## The minimum direct gap of Ga5As4P (R3m) as a function of biaxial strain in the (0001) plane

For Ga5As4P (R3m), we need the biaxial strain in the (0001) plane at which its minimum direct gap comes to 0.38 eV within 0.02 eV. We find it with PBEsol runs in SIESTA 5.4.2. Structural relaxation was done separately, with PBE. Runs can only be done at -1, 0, +1 and +2 %.

A first run at +1 % returns 0.31 eV.
The value is below the target. With only one point, the direction is unclear, so we try -1 % and get 0.51 eV.
Next, a linear estimate: about +0.3 %. The nearest available setting is 0 %, and it gives 0.43 eV.
No setting reaches the target. 0 % and +1 % are neighbours, and 0.38 eV lies between their results, yet neither falls within the tolerance. The closest is 0 %, with 0.43 eV, and a straight line between the two results meets the target at about +0.4 %.